A crystal with a minimum direct gap of 6.8 eV, within 0.1 eV, is sought among 11 crystals of three elements. One candidate at a time is calculated with TASK in VASP. The crystal structures had been relaxed beforehand with a different method, HSE06. Below, each candidate is listed with its known mean atomic mass.

<table>
<tr><th>candidate</th><th>mean atomic mass (u)</th></tr>
<tr><td>ZnPb4Te5 (C2/m)</td><td>153</td></tr>
<tr><td>InAsO3 (R3m)</td><td>48</td></tr>
<tr><td>GaHO2 (R-3m)</td><td>26</td></tr>
<tr><td>GaCuSe2 (R-3m)</td><td>73</td></tr>
<tr><td>BaSr3O4 (Pm-3m)</td><td>58</td></tr>
<tr><td>AlCuTe2 (I-42d)</td><td>86</td></tr>
<tr><td>KTaO3 (cubic perovskite)</td><td>54</td></tr>
<tr><td>Sr3Al2O6 (I4/mmm)</td><td>38</td></tr>
<tr><td>CdHgS2 (Pna2_1)</td><td>94</td></tr>
<tr><td>ScTaO4 (P2/c)</td><td>48</td></tr>
<tr><td>K2CO3 (P6_3/mcm)</td><td>23</td></tr>
</table>

Earlier results are available for crystals of three elements. They show that the minimum direct gap mostly falls as the mean atomic mass rises, so a higher mean atomic mass points to a smaller minimum direct gap. This guides the selection. Starting with InAsO3, the result is 4.7 eV. The value lies below the target. The next choice is K2CO3, with a lower mean atomic mass of 23 u. It gives 6.8 eV. This value is within the tolerance. The search ends with this crystal, after two runs.